Searching crystals that contain germanium for a target shear modulus

We sought to identify which of 16 crystals that contain germanium has a shear modulus of 82.6 GPa, to within 4.0 GPa, by calculating the shear modulus of one candidate at a time with LDA in Quantum ESPRESSO.

The table below gives the volume per atom of every candidate as known from previous calculations.

```
candidate     structure  volume per atom (Å³)
LiAg2Ge         Heusler                  15.0
SrMgGe     half-Heusler                  27.1
ZrGe2SnO6        P4/mmm                  12.9
ZrMnIrGe          F-43m                  14.2
SiGe           wurtzite                  20.7
SiGeSe2S2            C2                  23.1
LiAlGe     half-Heusler                  17.0
GeC         zinc blende                  11.6
LiCo2Ge         Heusler                  10.2
LiCu2Ge         Heusler                  11.7
AlCuGe     half-Heusler                  16.0
ZrPdGe     half-Heusler                  18.4
ZrGeO4            I-4m2                  12.2
SiGe          NiAs type                  17.3
MgGeN2            I-42d                  11.5
SiGe        zinc blende                  20.8
```

Earlier data for crystals that contain germanium suggest that the volume per atom and the shear modulus vary in opposite directions: where the volume per atom is larger, the shear modulus is mostly lower. The choice of candidates followed this pattern.

For the first candidate, ZrPdGe, the calculation gave 62.0 GPa. Since the value was too low, AlCuGe was calculated next, its volume per atom of 16.0 Å³ being smaller. The result was 10.2 GPa. Against expectation, AlCuGe took the value further from the target. The volume per atom therefore does not determine the outcome on its own, and the search proceeded. With the result below the target, the search moved to LiCo2Ge, whose volume per atom is smaller at 10.2 Å³, and obtained 112.7 GPa. Fitting a straight line to the last two results suggests a volume per atom of roughly 11.9 Å³. LiCu2Ge, at 11.7 Å³, is the closest of the candidates left and gave 49.2 GPa. A linear estimate based on the two latest results puts the target near a volume per atom of 10.9 Å³. The nearest remaining candidate is MgGeN2, with 11.5 Å³, which yielded 82.7 GPa. This crystal thus satisfies the target of 82.6 GPa and concludes the search.